### Mean nearest-neighbour distance of Ga3AlN4 (Cm) as a function of biaxial strain in the (100) plane: locating a target value

Using UPET 0.3.1 with PET-MAD-S 1.6, a series of runs is made to locate the biaxial strain in the (100) plane at which the mean nearest-neighbour distance of Ga3AlN4 (Cm) matches 1.9410 Å to within 0.0010 Å. Runs may be carried out at 0, +1, +2 and +3 %, and at no other settings.

The search begins at 0 %, where the value is 1.9179 Å. The value so far is too low. Since stretching a crystal usually moves its atoms apart, the next setting lies on the side this indicates, and +1 % gives 1.9276 Å. Fitting a straight line to the last two results puts the target at roughly +2.4 %. The closest setting that can be used is +2 %, and it gives 1.9352 Å. The last two points, joined by a straight line, meet the target at around +2.8 %. Taking the nearest available setting, +3 %, the result is 1.9407 Å. With 1.9407 Å at +3 %, the target of 1.9410 Å is met. The search is complete after four runs.

A summary of the runs, in the order in which they were undertaken, is given in the following table.

```
strain (%)  mean nearest-neighbour distance (Å)
0                                        1.9179
1                                        1.9276
2                                        1.9352
3                                        1.9407
```